## Worked example: tuning the lattice parameter a of TiO2 (Pbcn) through the share of Ti replaced by Ga

Using SevenNet 0.13.0 and SevenNet-0, we search for the share of Ti replaced by Ga at which TiO2 (Pbcn) reaches a lattice parameter a of 4.5849 Å within 0.0009 Å. Calculations are available only at the following settings: 0, 6.25, 12.5 and 25 %.

To start, we try 12.5 %, which gives 4.5832 Å.
The value is too low, but one result does not show the direction. A second run at 25 % gives 4.5717 Å.
That step went the wrong way, so the next run is at 6.25 %, on the other side. It gives 4.5854 Å.
This is within the tolerance, so the search ends.